Finding the biaxial strain in the (100) plane that gives Ga2O3 (C2/m) a chosen volume per atom

Using PBE in VASP, we search for the biaxial strain in the (100) plane at which the volume per atom of Ga2O3 (C2/m) comes to 11.28 Å³, allowing a deviation of 0.02 Å³. The setting must come from the list 0, +1.5, +3 and +4.5 %, as these are the only values at which a run is possible.

A first calculation at 0 % returns 11.00 Å³. The value so far is too low. Since stretching a crystal usually gives it more volume, the next run moves to +1.5 %, which gives 11.14 Å³. From a linear estimate through the last two points, the target lies at about +3.0 %. At +3 %, the closest available setting, the calculation gives 11.27 Å³. This meets the target 11.28 Å³ within the tolerance and ends the search after three runs.